Target: an in-plane stress of -1.6 GPa for MoSe2 (P6_3/mmc), with a tolerance of 0.3 GPa. We vary the biaxial strain in the (0001) plane and calculate each case with PBE+D3(BJ) in GPAW 26.7.0. The settings we can actually compute are -1.5, -0.75, +0.75 and +1.5 %, and no others.

Run one, at +1.5 %: 3.1 GPa. The value so far is too high. Since more stretching needs more tensile stress, the next setting to try is +0.75 %, and it gives 1.6 GPa.

Fit a straight line to the last two results and the target lands at roughly -0.85 %. At -0.75 %, the nearest setting, we get -1.7 GPa. So -0.75 % does it, giving -1.7 GPa. In total we needed three runs.

Laid out in one table, in the order they were done, the runs look like this:

```
strain (%),in-plane stress (GPa)
1.5,3.1
0.75,1.6
-0.75,-1.7
```